**Searching films that contain arsenic for a target ionisation energy**

The target is an ionisation energy of 6.70 eV, within 0.02 eV, and the candidates are 11 films that contain arsenic. Calculations with PBE in VASP 6.6.1 are run for one candidate after another. For each candidate, the band gap is already known from previous calculations and is listed below.

```
candidate            crystal structure                    film  band gap (eV)
Al3B3AsN5(11-20)                     –  9 Å, As at the surface          1.502
Al2In3Sb3As2(11-20)                R3m                   6.7 Å          0.398
AlGaSbAs(11-20)                    R3m                   8.4 Å          0.876
In2AsP(100)                     Pmn2_1                   4.3 Å          1.688
Al4GaAs4P(11-20)                   R3m                   8.0 Å          1.169
Al4SbAs3(11-20)                    R3m                   8.3 Å          0.967
GaInBAs3(11-20)                   P3m1                   3.9 Å          1.532
In3SbAsP(11-20)                   P3m1                   8.9 Å          0.819
PbSbAsO6(11-20)                   P312                   5.2 Å          2.715
Al2BAs3(11-20)                    P3m1                   7.7 Å          0.848
GaAs(110)                  zinc blende                   8.1 Å          1.075
```

The choice of candidates is guided by earlier results for films that contain arsenic: there, a larger band gap mostly comes with a higher ionisation energy. The first calculation is for Al2BAs3(11-20). Its ionisation energy comes out as 5.17 eV. Since the value is too low, a candidate with a larger band gap is chosen next. This is In2AsP(100), whose band gap is 1.688 eV, and its result is 5.25 eV. Because the value is too low, the search turns to PbSbAsO6(11-20), which has a larger band gap (2.715 eV). The calculation gives 6.71 eV. The search is complete after three runs, because this crystal matches the target within the tolerance.